We want to find the biaxial strain in the (001) plane at which the minimum direct gap of MgSiO3 (C2/m) reaches 4.43 eV, within 0.03 eV. To answer this, we run PBEsol calculations in Quantum ESPRESSO. Keep in mind that runs are possible at -1, 0, +1 and +2 % and at no other settings.

We begin at 0 %, which gives 4.66 eV. This is too high, and a single run does not tell us which way to go, so we make a second run at +1 %. It gives 4.51 eV. If we draw a straight line through the last two results, it meets the target near +1.5 %. We therefore run at +2 %, the closest available setting, and obtain 4.37 eV. At this point the search stops. The results for +1 % and +2 %, two adjacent settings, enclose the target of 4.43 eV, but neither is within the tolerance, and no setting lies between them. Of the two, +2 % comes closest with 4.37 eV. Interpolating linearly, one would expect the target near +1.6 %.